Find, among 12 magnesium vacancies, one with a defect formation energy of 6.1 eV within 0.3 eV. Each candidate is calculated in turn with PBEsol in Quantum ESPRESSO. From earlier calculations, the candidates have the following values of outward shift of the neighbours.

```
candidate   crystal structure                                      defect  mean outward shift of neighbours (Å)
LaMgNi4                 F-43m                Mg vacancy, cell of 23 atoms                                  0.01
MgZn2CdO4                  Pm                Mg vacancy, cell of 31 atoms                                  0.44
Mg2Ti3O8               P6_3mc  Mg vacancy (6-fold site), cell of 25 atoms                                  0.12
CaLi4MgSi2                R3m                Mg vacancy, cell of 31 atoms                                 −0.17
MgRh2O4                spinel                Mg vacancy, cell of 27 atoms                                  0.16
Mg6SO5                   P2/m  Mg vacancy (site 2 of 4), cell of 23 atoms                                  0.05
MgZnO2                   P3m1  Mg vacancy (site 3 of 3), cell of 35 atoms                                  0.24
MgZn4O5                  R-3m                Mg vacancy, cell of 39 atoms                                  0.14
MgCO3                    R-3c                Mg vacancy, cell of 39 atoms                                  0.13
Mg3H2Cl4               I4/mmm  Mg vacancy (4-fold site), cell of 35 atoms                                  0.43
MgSiO3                    R3c                Mg vacancy, cell of 39 atoms                                  0.09
Mg2Au3                  P-3m1                Mg vacancy, cell of 29 atoms                                 −0.06
```

Use the trend found earlier for magnesium vacancies: a larger outward shift of the neighbours mostly means a higher defect formation energy.

Calculating the Mg vacancy in Mg2Ti3O8 first yields a defect formation energy of 9.5 eV. Since the value is too high, the Mg vacancy in LaMgNi4 follows, its outward shift of the neighbours being smaller at 0.01 Å. It yields 0.8 eV. Linear estimate from the last two results: an outward shift of the neighbours of about 0.08 Å. The closest remaining candidate is the Mg vacancy in MgSiO3, at 0.09 Å. It gives 8.3 eV. A linear estimate places the target at about 0.07 Å in outward shift of the neighbours. Of the remaining crystals, the Mg vacancy in Mg6SO5 (0.05 Å) is nearest. Result: 5.8 eV. This is the crystal sought, found after four runs.